## Which of the single layers that contain carbon reaches the wanted density of states near the Fermi level?

Our aim is a crystal with a density of states near the Fermi level of 0.155 states/eV per atom, within 0.030 states/eV per atom, among 9 single layers that contain carbon. We calculate candidates one after the other with PBEsol in Quantum ESPRESSO 7.5. The candidates and their mean nearest-neighbour distances, known from earlier calculations, appear in the table.

```
candidate  mean nearest-neighbour distance (Å)
Nb2CO2                                  2.1023
V2CO2                                   1.9572
AgC12                                   1.5605
FeRuCS                                  2.0497
LiC12                                   1.4990
Ge2PbC3                                 1.9471
FeRuTeC                                 2.1660
FeRuSeC                                 2.1012
AuC12                                   1.5648
```

The choice follows a trend from earlier results for single layers that contain carbon: where the mean nearest-neighbour distance is larger, the density of states near the Fermi level is mostly higher.

The search begins with Nb2CO2. Its density of states near the Fermi level is 0.199 states/eV per atom. To bring the value down, we take FeRuCS, a crystal with a smaller mean nearest-neighbour distance of 2.0497 Å. The result is 0.910 states/eV per atom. This time the rule of thumb fails: FeRuCS moves the result away from the target. We keep in mind that mean nearest-neighbour distance is not all that counts and go on. We are above the target and move to a smaller mean nearest-neighbour distance: LiC12, at 1.4990 Å, yields 0.168 states/eV per atom. This crystal meets the criterion, and the search closes.